Among 10 crystals of two elements, we are looking for one whose maximum lasting d-shell moment is 0.65 μB, to within 0.10 μB. Each candidate is calculated in turn with PBEsol+DMFT in w2dynamics 1.1.5 on the bands of Quantum ESPRESSO 7.5. The atomic positions and cell shapes were relaxed in advance, using r2SCAN+rVV10. The DMFT results are for the paramagnetic state at 600 K.

Earlier calculations give us a starting point: the maximum instantaneous d-shell moment of each candidate, shown in the table below.

```
candidate,max. instantaneous moment of a d shell (μB)
CoCl2 (CdI2 type),2.897
MnTe2 (P6_3mc),3.476
MoSe2 (P6_3/mmc),1.756
TiTe2 (P6_3mc),1.538
NiO2 (fluorite),1.546
CoCl2 (fluorite),2.925
VS2 (R-3m),1.824
MnS2 (R-3m),3.384
VTe2 (CdI2 type),2.175
NiO2 (rutile),1.199
```

Among crystals of two elements, a larger maximum instantaneous d-shell moment usually goes with a larger maximum lasting d-shell moment, according to earlier results. This helps us decide which candidate to try next. The search opens with CoCl2 (fluorite), whose calculated maximum lasting d-shell moment is 2.91 μB. Too high. The next candidate should have a smaller maximum instantaneous d-shell moment, so we pick NiO2 (fluorite), with 1.546 μB, and get 0.59 μB. So this crystal is the one we were searching for, and we can stop here.